Calculations with PBEsol in Quantum ESPRESSO 7.5 were used to find at which biaxial strain in the (0001) plane the phonon-limited hole mobility at 300 K in the strained plane of BeCdSeS (P3m1) came to 100 cm²/(V s), within 1 cm²/(V s). For the mobility, the bands were fitted to HSE06 in VASP, and the electron–phonon couplings come from a GGA in Quantum ESPRESSO. Only the settings -2.25, -1.5, -0.75 and 0 % were open to calculation.

At 0 %, the starting point, the result was 80 cm²/(V s). At the outermost setting, the first run had returned a value below the target. The search continued on the one remaining side with −0.75 %, which gave 86 cm²/(V s).

A linear estimate from the last two runs gave about −2.50 %, and the calculation was therefore made at −2.25 %, the nearest setting, yielding 100 cm²/(V s). With this value inside the tolerance, the search was complete after three runs.